### Finding the biaxial strain in the (001) plane that gives Zr6Al2CO (C2/m) the wanted volume per atom

The volume per atom of Zr6Al2CO (C2/m) depends on the biaxial strain in the (001) plane. Target: 17.83 Å³, tolerance 0.05 Å³. Each run is a SevenNet-0 calculation in SevenNet. The calculations cover -1.2, 0, +1.2 and +2.4 %. No other settings are available.

We begin at 0 % and get 17.74 Å³. The last result was too low. The next step follows because stretching a crystal usually gives it more volume. It is +2.4 %, which gives 18.22 Å³. The target lies between the results at 0 % and +2.4 %. Next is +1.2 %, between them. It gives 17.98 Å³. No available setting hits the target. 17.83 Å³ lies between the results of the adjacent settings 0 % and +1.2 %, and both are outside the tolerance. The nearer one is 0 %, at 17.74 Å³. A linear estimate places the target at about +0.4 %.